# Biaxial strain in the (001) plane required for a specified strain normal to the plane in AlCuSiSe4 (I-4)

Objective: find the biaxial strain in the (001) plane at which the strain normal to the plane of AlCuSiSe4 (I-4) reaches 2.151 %, within 0.300 %. Method: PET-OMat-S calculations in UPET 0.3.1. Runs are available only at the following settings: -3, -1.5, +1.5 and +3 %.

The search starts at +1.5 %, which gives -1.299 %.

The current value is too low. Since a crystal that is stretched in a plane usually gets thinner across it, the next run uses -1.5 %. It gives 1.380 %.

By a linear estimate, the target lies at about -2.4 %. Running at the nearest available setting, -3 %, gives 2.774 %.

The results for the adjacent settings -3 % and -1.5 % enclose 2.151 %, yet each lies outside the tolerance. The closest result belongs to -3 % and amounts to 2.774 %. Joining the two results by a straight line gives an estimate of about -2.3 % for the target.